The search looked for a minimum direct gap of 1.303 eV, within 0.050 eV, among 9 crystals that contain tin. Each candidate was calculated in turn in the unnamed code at the PBE+D3(BJ) level.

The volume per atom of each candidate, known from earlier calculations, was as follows.

| candidate | structure | volume per atom (Å³) |
|---|---|---|
| SnSb2O6 | R3 | 15.008 |
| MgSnO2 | Pm | 16.961 |
| ZnSnO2 | P4/nmm | 14.837 |
| Sn3Se2S4 | P-3m1 | 23.547 |
| MgSnO2 | P4/nmm | 14.510 |
| ZnSn2O3 | P2_1/m | 17.326 |
| TiSn3SeS7 | Cm | 22.120 |
| CdSnO2 | P4/nmm | 16.202 |
| HfSn2SeS5 | Cm | 23.063 |

The search was guided by a trend seen earlier for crystals that contain tin: where the volume per atom was larger, the minimum direct gap was mostly smaller. HfSn2SeS5 was calculated first. Its minimum direct gap was 0.683 eV. The value lay below the target, so ZnSn2O3, with a smaller volume per atom (17.326 Å³), followed. It gave 0.867 eV. Too low. The search moved to a smaller volume per atom and chose MgSnO2 (P4/nmm), at 14.510 Å³, which gave 1.760 eV. Drawing a straight line through the previous two results pointed to a volume per atom of about 15.951 Å³. Among those left, CdSnO2 (16.202 Å³) was closest. Its result was 1.332 eV. This was the crystal sought, and the search ended after four runs.